Calculations with PBEsol, run in GPAW, were used to find the strain along [100] under uniaxial stress that brings the uniaxial stress of SnGeSiC (Pmn2_1) to 2.25 GPa, allowing a deviation of 0.50 GPa. Calculations for this entry are available only at -3, -1.5, +1.5 and +3 %.

At +3 %, the starting point, the calculation yields 3.50 GPa. The value so far is too high, and since more stretching needs more tensile stress, the next setting to try is -1.5 %, which gives -3.30 GPa.

A linear estimate from the last two results puts the target near +2.2 %, so the next run is at +1.5 %, the closest setting available, and gives 2.28 GPa. The result lies within the allowed deviation from the target, so the search ends after three runs.